Calculations with PBEsol in VASP are carried out at several settings of strain along [001] under uniaxial stress in order to determine where the volume per atom of TiVN2 (C2/m) reaches 8.896 Å³, within 0.005 Å³. Runs can be carried out at -0.75, 0, +0.75 and +1.5 % only.

At 0 %, the starting point, the calculation returns 8.930 Å³. With the value too high, the relation that stretching a crystal usually gives it more volume determines the side on which to continue. The run at -0.75 % returns 8.896 Å³. This value agrees with the target of 8.896 Å³ within the tolerance, so no further run is required.